At which pressure does the lattice parameter c of W3Mo5N8 (P-6m2) reach 22.959 Å, within 0.007 Å? Calculations with r2SCAN in VASP 6.6.1 answer this. Calculations are available only at the following settings: 0, 2, 4 and 8 GPa.

A first run at 0 GPa yields 22.990 Å.

The value so far is too high. Since pressure usually shortens the lattice parameters, the next setting should lie on the side this indicates, so we try 2 GPa. It gives 22.956 Å.

That is close enough to 22.959 Å, and the search stops after two runs.

Interpolated between the runs, the value would equal 22.959 Å at about 1.82 GPa.